## Setting the band gap of Si3GeO8 (C2) through the biaxial strain in the (001) plane

For Si3GeO8 (C2), a band gap of 4.797 eV is wanted, within 0.004 eV. The biaxial strain in the (001) plane that gives it is found from PBEsol calculations in VASP. The runs are limited to -2.4, -1.2, 0, +1.2 and +2.4 %.

The first run is made at 0 %. It gives 4.766 eV. This is too low. From one run, the direction is not known. So a second run is made at -2.4 %. It gives 4.798 eV. This lies within the tolerance of the target. The search is finished after two runs.